Among 11 crystals of space group Cmmm, a crystal with a maximum zone-centre phonon frequency without LO shift of 651 cm⁻¹, within 20 cm⁻¹, is sought. Candidates are calculated one after the other with PET-OMat-S in UPET. Values of volume per atom from earlier calculations are given below for each candidate.

```json
[
  {"candidate": "CoNiPdPt", "volume per atom (Å³)": 13.38},
  {"candidate": "MoSeO4", "volume per atom (Å³)": 11.98},
  {"candidate": "VCoO4", "volume per atom (Å³)": 9.50},
  {"candidate": "Zr3VN4", "volume per atom (Å³)": 11.42},
  {"candidate": "NbCrS4", "volume per atom (Å³)": 19.27},
  {"candidate": "AlIn3Au2", "volume per atom (Å³)": 23.06},
  {"candidate": "VIr3O8", "volume per atom (Å³)": 10.85},
  {"candidate": "Ni3Ag2Ru5", "volume per atom (Å³)": 13.64},
  {"candidate": "Ir3RuO8", "volume per atom (Å³)": 10.88},
  {"candidate": "NiAg7", "volume per atom (Å³)": 16.88},
  {"candidate": "RuSnS4", "volume per atom (Å³)": 20.89}
]
```

Earlier results for crystals of space group Cmmm show that those with a larger volume per atom mostly have a lower maximum zone-centre phonon frequency without LO shift. This trend is used to guide the choice of candidates.

1. A first calculation was made for NiAg7, giving 185 cm⁻¹.
2. To bring the result up, a candidate with a smaller volume per atom is needed. The next calculation is for VCoO4, with a volume per atom of 9.50 Å³, and gives 684 cm⁻¹.
3. The linear estimate based on the last two results is a volume per atom of about 9.99 Å³. Since VIr3O8, with 10.85 Å³, comes nearest among the remaining candidates, it was chosen, and 723 cm⁻¹ was found.
4. With VIr3O8, the result moved in the wrong direction, contrary to the rule of thumb. The volume per atom alone is evidently not decisive, and the search was carried on. Since the result was too high, MoSeO4 was chosen next for its larger volume per atom of 11.98 Å³. A value of 643 cm⁻¹ was obtained.

Since this crystal meets the target, it is taken as the result of the search, which required four runs.